# Screening crystals of space group Imm2 that contain antimony for a target volume per atom

Goal: find one of 12 crystals of space group Imm2 that contain antimony with a volume per atom of 28.57 Å³, within 0.50 Å³. Candidates are calculated one by one with LDA in SIESTA 5.4.2. The table lists the mean atomic mass of each candidate. These values are already known.

| candidate | mean atomic mass (u) |
|---|---|
| Ga3Sb2As | 87.94 |
| Ga5Sb3P2 | 77.58 |
| AlGa2Sb3 | 88.62 |
| Al4GaSb5 | 78.65 |
| Al2In3Sb3As2 | 91.35 |
| In5Sb3P2 | 100.13 |
| Ba2Sr2BiSb | 130.11 |
| Ga3Sb2P | 80.61 |
| In3SbAs2 | 102.68 |
| In2BSbAs2 | 85.34 |
| Ba3SrBiSb | 138.39 |
| AlIn4Sb3P2 | 91.35 |

The search relies on a rule for crystals of space group Imm2 that contain antimony. From earlier results, those with a higher mean atomic mass mostly show a larger volume per atom.

1. Candidate 1 is Ga5Sb3P2, with a result of 24.52 Å³.
2. This is too low. So a crystal with a higher mean atomic mass is next: AlIn4Sb3P2, with 91.35 u. It gives 29.08 Å³.
3. A straight line through the last two results points to a mean atomic mass of about 89.81 u. So AlGa2Sb3, with 88.62 u, is next. This gives 28.38 Å³.

This crystal meets the target of 28.57 Å³. The search ends here.